Which of these 10 crystals of three elements has a transverse speed of sound of 5.325 km/s, to within 0.070 km/s? To find out, we calculate the transverse speed of sound for one candidate at a time, using SevenNet-0 in SevenNet.

Before we begin, it helps to look at the mean nearest-neighbour distance of each candidate. The values come from earlier calculations and are shown below.

| candidate | structure | mean nearest-neighbour distance (Å) |
|---|---|---|
| Mg2Zn3O5 | Cm | 2.00 |
| Cd2TeSe | R3m | 2.74 |
| Zn5Co3Ru2 | P-6m2 | 2.59 |
| MoSiC2 | P-4m2 | 1.93 |
| VW2N3 | P-6m2 | 2.15 |
| CoNi2Pt | Pmm2 | 2.53 |
| Mg2Cu3O5 | Imm2 | 1.97 |
| V5CrSi2 | P-4m2 | 2.38 |
| Al4SiO8 | C2/m | 1.78 |
| V4GaTe8 | F-43m | 2.68 |

Earlier results for crystals of three elements show that those with a larger mean nearest-neighbour distance mostly have a lower transverse speed of sound. We can use this to guide our choice among the candidates.

1. Our first choice is V4GaTe8, and the calculation gives 1.358 km/s.
2. Since the value is too low, a crystal with a smaller mean nearest-neighbour distance is chosen next. This is Al4SiO8, with 1.78 Å, and it gives 5.332 km/s.

That is within the tolerance, which means we have found the crystal we wanted.